Using r2SCAN in the unnamed code, we look for the share of B replaced by Si at which the gap between filled and empty levels of BN (sheet) comes to 1.404 eV, with a tolerance of 0.200 eV. We can only run the calculations at 0, 6.25, 11.11 and 25 %.

The first run, at 11.11 %, gives 2.263 eV. The value lies above the target. Since a single run does not tell us the direction, we try 25 % next and obtain 1.524 eV. This lies within the tolerance of the target, so the search ends after two runs.